Problem: at which strain along [100] under uniaxial stress does the minimum optical phonon frequency of TiGeO4 (P2_1/c) reach 46.50 cm⁻¹, within 0.80 cm⁻¹? I answer this with PBEsol calculations in Quantum ESPRESSO. Only the following settings can be computed: -4.5, -3, -1.5 and 0 %.

A first run at 0 % yields 38.72 cm⁻¹. Starting from the extreme setting gave a value that is too low, so I move inward to -3 %. The result is 50.90 cm⁻¹. From the last two points, a straight line gives roughly -1.9 %. The closest setting I can use is -1.5 %, and it gives 46.15 cm⁻¹. This satisfies the tolerance, so no further run is needed.